Tuning the lattice parameter c of MgGeO3 (P4mm) by pressure

Which pressure gives MgGeO3 (P4mm) a lattice parameter c of 4.5993 Å, within 0.0010 Å? Runs with LDA in SIESTA 5.4.2 are used to find it. Runs are available only at 0, 0.5, 1 and 1.5 GPa.

The search starts at 0 GPa. The result is 4.6091 Å. The last result was too high. The next setting was chosen on the side indicated by a known effect. That effect is that pressure usually shortens the lattice parameters. With 0.5 GPa, the value is 4.5991 Å. This value lies close enough to the target of 4.5993 Å. The search is complete.